Matching a target change in volume per atom within gold-doped crystals that contain nitrogen

Using PBEsol in the unnamed code, I calculate the change in volume per atom of 10 gold-doped crystals that contain nitrogen one at a time until one reaches 1.88 % within 0.04 %.

From earlier calculations I already have the distance to the site's neighbours for every candidate:

| candidate | crystal structure | defect | mean distance to neighbours (Å) |
|---|---|---|---|
| MoN | P6_3/mmc | Au-doped, cell of 32 atoms | 2.35 |
| NbN | WC type | Au-doped, cell of 54 atoms | 2.42 |
| Mg2InSbN4 | Pmn2_1 | Au-doped, cell of 32 atoms | 2.27 |
| GaN | wurtzite | Au-doped, cell of 36 atoms | 2.16 |
| MgCN2 | P6_3/mmc | Au-doped, cell of 72 atoms | 2.35 |
| Hf3N4 | I-43d | Au-doped, cell of 28 atoms | 2.41 |
| Si3N4 | P31c | Au-doped, cell of 28 atoms | 2.07 |
| Si2N2O | Cmc2_1 | Au-doped, cell of 40 atoms | 2.04 |
| ZnGeN2 | Pna2_1 | Au-doped, cell of 32 atoms | 2.22 |
| HfN | rock salt | Au-doped, cell of 54 atoms | 2.43 |

The choice follows what earlier results show for gold-doped crystals that contain nitrogen, namely that the change in volume per atom tends to fall as the distance to the site's neighbours rises.

My first run is for Au-doped Si3N4, and the result is 2.88 %. That is too high, so I take a crystal with a larger distance to the site's neighbours next: Au-doped MoN, whose distance to the site's neighbours is 2.35 Å. It gives 1.90 %. That matches the target of 1.88 % within the tolerance, and I stop after two runs.